We seek, among 13 crystals that contain germanium, a crystal with a minimum direct gap of 4.938 eV. A deviation of 0.200 eV is accepted. Each candidate is calculated separately with LAK, using VASP. Before these calculations, all structures were relaxed with r2SCAN. The mean atomic mass requires no new calculation. The table shows it for every candidate.

\begin{tabular}{lr}
\hline
candidate & mean atomic mass (u) \\
\hline
Cs2GeSnBr2Cl4 (I4/mmm) & 75.88 \\
TiGeO4 (P321) & 30.75 \\
SiGe4Sn (I-4m2) & 72.89 \\
Sr2MgGe2O7 (P-42\_1m) & 38.07 \\
HfGeO4 (Cmmm) & 52.52 \\
SiGeO4 (P312) & 27.45 \\
In4GeSb2Te (I-42m) & 112.88 \\
Ge2Se3S (C2) & 69.04 \\
ZrGe3O8 (Immm) & 36.43 \\
ZnCu2GeSe4 (I-42m) & 72.62 \\
Si13Ge (Cm) & 31.27 \\
SrGe2O5 (P-1) & 39.11 \\
Zn2GeSnO6 (C2/m) & 41.81 \\
\hline
\end{tabular}

Earlier results suggest a rule that holds for crystals that contain germanium. Where the mean atomic mass is higher, the minimum direct gap is mostly smaller. We follow this rule in choosing candidates. First, SiGe4Sn is calculated. Its minimum direct gap is 0.556 eV. This is too low. The next candidate should have a lower mean atomic mass. We take SiGeO4, with a mean atomic mass of 27.45 u. It gives 5.033 eV. With this result the target is met. The search ends here.